My aim was a crystal with a bulk modulus of 52.3 GPa, within 2.0 GPa, chosen from 10 crystals of space group I4/mmm that contain selenium. I calculated each candidate's bulk modulus in turn with PBEsol in the unnamed plane-wave code. Before choosing, it helps to look at the mean nearest-neighbour distance of the candidates, which earlier calculations have already supplied. The table below gathers them.

```
candidate	mean nearest-neighbour distance (Å)
Pb8Te4Se3S	3.113
Sc2SeO2	2.267
Sn5Te4Se	3.068
Pb3SeS2	2.946
Ba2HfSe4	2.754
ThGeSe	2.940
Bi2SeO2	2.503
Ba2Fe2Se2Cl2O	2.642
Th2SeN2	2.532
SnPb4Se5	3.014
```

For crystals of space group I4/mmm that contain selenium, earlier results show a clear tendency: a larger mean nearest-neighbour distance mostly comes with a lower bulk modulus. I let this guide the choice.

The search opens with ThGeSe, whose bulk modulus turns out to be 99.3 GPa. That is too high, so next comes a crystal with a larger mean nearest-neighbour distance: Pb8Te4Se3S, with 3.113 Å. It gives 48.8 GPa. Fitting a straight line to the last two results suggests a mean nearest-neighbour distance of about 3.101 Å. The nearest remaining candidate, Sn5Te4Se with 3.068 Å, gives 48.3 GPa. That step with Sn5Te4Se took me further from the target, which shows that the mean nearest-neighbour distance is not everything. The search goes on. Falling short of the target, I turned to a crystal with a smaller mean nearest-neighbour distance, SnPb4Se5 at 3.014 Å. It gives 53.6 GPa. That meets the target of 52.3 GPa, so this crystal is the one.